The question addressed here is which of 14 crystals of space group R3m has a minimum direct gap of 1.291 eV, within 0.070 eV. The minimum direct gap is calculated for one candidate at a time with r2SCAN in VASP 6.6.1. The calculations rest on crystal structures obtained beforehand by relaxation with PBE+D3(BJ).

The table below gives the mean atomic mass, known in advance, for every candidate.

| candidate | mean atomic mass (u) |
|---|---|
| BiSb3Te6 | 134 |
| SbAsSe3 | 87 |
| Zr2BrN2Cl | 54 |
| GaInSe2 | 86 |
| MoSeS | 69 |
| WO2 | 72 |
| Mo2SeS3 | 61 |
| WSeS | 98 |
| ZnSnTeSe | 98 |
| MoS2 | 53 |
| GaInTe2 | 110 |
| GaInS2 | 62 |
| Bi2Sb2Te3Se3 | 128 |
| Bi2TeSeS | 131 |

For crystals of space group R3m, the minimum direct gap has been found in most cases to decrease as the mean atomic mass increases, which informs the selection of the next candidate.

Starting with GaInTe2, the calculated minimum direct gap amounts to 0.434 eV. The value lies below the target. The next candidate is therefore WO2, with a lower mean atomic mass of 72 u, and its calculation yields 1.647 eV. A straight line through the last two results places the target at a mean atomic mass of about 83 u. Among the remaining candidates, GaInSe2 comes nearest, with 86 u, and gives 0.748 eV. Taken together with the guiding rule, the results place the mean atomic mass of the desired crystal between 72 u and 86 u, in keeping with the target of 1.291 eV. No candidate yet to be examined has a mean atomic mass in this range, and the search therefore concluded without a result. Of the crystals computed, WO2 came closest, with 1.647 eV.